The question in this part is which of 12 crystals of four elements has a Young's modulus of 126.1 GPa, within 8.0 GPa, where the Young's modulus is calculated for one candidate at a time with PET-MAD-S 1.6 in UPET 0.3.1.

The table below gives the mean nearest-neighbour distance for each candidate, taken from earlier calculations.

| candidate | structure | mean nearest-neighbour distance (Å) |
|---|---|---|
| HfWCN | P4/mmm | 2.205 |
| Al6Sb3As2P | P31m | 2.490 |
| HfCdMoO6 | P312 | 1.980 |
| PtGe4Te3Se2 | Cm | 2.704 |
| GaAuAsP | Pm | 2.377 |
| Cd2SnPb2Se5 | R3m | 2.934 |
| ScTi4TaGa8 | C2/m | 2.617 |
| Cs2Na2TeS | P4mm | 3.184 |
| Cd4TeSeS2 | P3m1 | 2.597 |
| Zn2SiSnN4 | Pc | 1.885 |
| Hg4Te2SeS | P3m1 | 2.697 |
| Al6SbAs3P2 | P31m | 2.436 |

Previous results for crystals of four elements reveal a tendency for a larger mean nearest-neighbour distance to accompany a lower Young's modulus, and the candidates were chosen with this in mind. I started with GaAuAsP, and its Young's modulus comes out as 54.2 GPa. Since the result is too low, I chose a crystal with a smaller mean nearest-neighbour distance next, namely HfCdMoO6 (1.980 Å), and it gives 122.7 GPa. As this falls within the allowed deviation from 126.1 GPa, this crystal is the one that was sought, and the search stopped here.